Crystals of space group I-42d: matching a target band gap

Among 12 crystals of space group I-42d, one with a band gap of 1.130 eV is sought. The tolerance is 0.100 eV. Candidates are calculated one after the other with PBE in FLEUR MaX-R8.1. Before these calculations, the structures had been relaxed with PBEsol.

For all candidates, the mean atomic mass is known in advance. The values follow.

\begin{tabular}{lr}
\hline
candidate & mean atomic mass (u) \\
\hline
MgSiN2 & 20.10 \\
GaCuS2 & 49.35 \\
GeS2 & 45.58 \\
CdSnAs2 & 95.24 \\
MgSnN2 & 42.76 \\
AlAgS2 & 49.74 \\
MgSiAs2 & 50.56 \\
CdSnP2 & 73.27 \\
MgCdTe2 & 97.98 \\
CdSiAs2 & 72.58 \\
CdSnSb2 & 118.66 \\
LiBO2 & 12.44 \\
\hline
\end{tabular}

Among crystals of space group I-42d, a higher mean atomic mass mostly goes with a smaller band gap. Earlier results show this. The choice of candidate follows from it.

1. The opening candidate is CdSnP2, with a result of 0.442 eV.
2. That is too low. The next candidate has a lower mean atomic mass. It is CdSiAs2, with a mean atomic mass of 72.58 u. It gives 0.673 eV.
3. The result is too low. Next comes AlAgS2, with a lower mean atomic mass of 49.74 u. Its value is 1.926 eV.
4. Too high. The next pick is MgSiAs2, whose mean atomic mass is higher, at 50.56 u. The result is 1.168 eV.

This crystal is the one sought. The search ends.